### Searching among crystals that contain oxygen for a given bulk modulus

This search runs through 12 crystals that contain oxygen to find a bulk modulus of 156 GPa, allowing 3 GPa. Calculations with MACE-MPA-0 in MACE 0.3.16 are done for one crystal at a time.

The table lists the formation energy of each candidate, taken from earlier calculations.

| candidate | structure | formation energy (eV/atom) |
|---|---|---|
| CdCu3O4 | P3m1 | -0.656 |
| Zr3Si2O10 | C2/m | -3.060 |
| ScInSiSnO7 | P1 | -2.475 |
| Lu2MgHfO6 | R3 | -3.578 |
| Sc2BiBrO4 | P4/mmm | -2.552 |
| Rb2NaTi2AgO6 | C2 | -2.333 |
| K2NbBiO6 | R3 | -1.939 |
| NaLiCu2O4 | P-1 | -1.159 |
| SnSO | Imma | -0.922 |
| ScNbO4 | P2/c | -3.188 |
| SnPb3O6 | R-3 | -1.303 |
| InCu3O2 | Cmme | -0.510 |

Previous results for crystals that contain oxygen relate the two properties. Those with a higher formation energy mostly have a lower bulk modulus, and this directs the choice. The first candidate is ScInSiSnO7. Its bulk modulus comes out as 105 GPa. A value below the target calls for a lower formation energy. The choice is ScNbO4, whose formation energy is -3.188 eV/atom, and its result is 156 GPa. This crystal fulfils the condition. The search ends after two runs.